Which of 11 crystals of space group P-3m1 has a mean nearest-neighbour distance of 2.6355 Å, within 0.0300 Å? I calculate the mean nearest-neighbour distance with PBEsol in VASP 6.6.1, one candidate at a time. The mean atomic mass of each candidate is already known and is listed below.

```
candidate,mean atomic mass (u)
Ca3Cd2Hg,90.94
Ga3Ag2,84.98
SiC2,17.37
HfNbN2,74.85
Ba2CaTa3O9,66.77
ScGaBN3,27.92
MgBe2P2,20.86
Mg2CdN2,37.81
Al7InN8,25.98
BaSr2Zr3O9,48.68
Ti4In2CN,55.89
```

Earlier results on crystals of space group P-3m1 link a higher mean atomic mass to a larger mean nearest-neighbour distance in most cases, and I rely on that when picking candidates.

My first calculation is for Al7InN8, and it gives 2.0346 Å. That is too low, so I turn to a crystal with a higher mean atomic mass: Ti4In2CN, whose mean atomic mass is 55.89 u. It gives 2.3110 Å. To bring the value up, I go to a crystal with a higher mean atomic mass: HfNbN2 (74.85 u). It gives 2.2032 Å. With HfNbN2 the value moved the wrong way, which shows that the mean atomic mass is not the only thing that matters. The search goes on. Since the value is too low, I choose a crystal with a higher mean atomic mass, namely Ca3Cd2Hg at 90.94 u. Its result is 3.2266 Å. From the last two results, a straight line suggests a mean atomic mass near 81.65 u. I take Ga3Ag2, the nearest of those left at 84.98 u, and obtain 2.6346 Å. This crystal meets the requirement, so no further candidates need to be checked.